**The biaxial strain in the (11-20) plane at which Na5BrCl4 (R-3m) attains a specified density**

The aim is to find the biaxial strain in the (11-20) plane at which Na5BrCl4 (R-3m) attains a density of 2.349 g/cm³ (tolerance 0.007 g/cm³). Calculations with PET-OMat-S in UPET 0.3.1 are used to answer this. The runs were restricted to -1.2, 0, +1.2 and +2.4 %, and no other settings can be evaluated.

At +1.2 %, the initial calculation yields 2.295 g/cm³. At this stage the result is too low. It is known that stretching a crystal usually lowers its density. The search therefore moves to 0 %, where the value is 2.332 g/cm³. Because the previous step fell short, the search proceeds further, to -1.2 %. The value obtained is 2.369 g/cm³. Between -1.2 % and 0 %, two neighbouring settings, the result passes through the target of 2.349 g/cm³. Neither setting, however, gives a value within the tolerance, so the search finds no match. The nearest value is 2.332 g/cm³, obtained with 0 %. Interpolating linearly gives an estimate of about -0.6 % for the target.